## Finding the share of Te replaced by S at which GeTe (single layer) reaches a target electron affinity

At which share of Te replaced by S does the electron affinity of GeTe (single layer) reach 2.877 eV, within 0.008 eV? Calculations with PBE0@PBE in GPAW should answer this. Relaxation of the structures was done separately, with PBE. Keep in mind that runs are restricted to 0, 16.7, 50 and 100 %.

The first run, at 0 %, gives 2.908 eV. We started at the end of the range, and the result came out too high. That leaves settings on one side only. Next is 50 %, which gives 2.829 eV. A linear estimate from the last two points puts the target near 20 %. We run the closest available setting, 16.7 %, and get 2.879 eV. That matches 2.877 eV within the tolerance, so no more runs are needed.